We have 10 films with (100) faces that contain phosphorus and want one with an ionisation energy of 4.813 eV, within 0.050 eV. The ionisation energy is calculated for one candidate at a time, with PBEsol using VASP.

Each candidate's mean nearest-neighbour distance has been calculated before, and the values are summarised below.

```
candidate       crystal structure    film  mean nearest-neighbour distance (Å)
AlGa2P2N(100)                Imm2   5.4 Å                                2.115
Al5As4P(100)                  I-4  13.4 Å                                2.420
Al2InP3(100)                 Imm2   7.9 Å                                2.370
Ga2AsP(100)                 P-4m2  17.7 Å                                2.381
LiCoPO4(100)                  I-4  11.9 Å                                1.651
GaIn4P5(100)                 Imm2   8.2 Å                                2.451
Al2GaAs2P(100)               Imm2   7.9 Å                                2.390
Ga2InSb2P(100)              I-4m2   8.5 Å                                2.535
BaLiGaP2(100)               I-4m2   7.9 Å                                2.492
Ga5As4P(100)                 Imm2   6.0 Å                                2.405
```

Among films with (100) faces that contain phosphorus, earlier results show a general pattern: where the mean nearest-neighbour distance is larger, the ionisation energy is mostly lower. This helps guide the search. Our first choice is Ga5As4P(100), and its ionisation energy turns out to be 5.074 eV. This is above the target. A larger mean nearest-neighbour distance should help. BaLiGaP2(100) has a mean nearest-neighbour distance of 2.492 Å, and its result is 3.800 eV. A linear estimate from the two most recent results suggests a mean nearest-neighbour distance of roughly 2.423 Å. The closest candidate left is Al5As4P(100), at 2.420 Å, which yields 4.827 eV. This matches the target within the tolerance, so this crystal is the one we were looking for.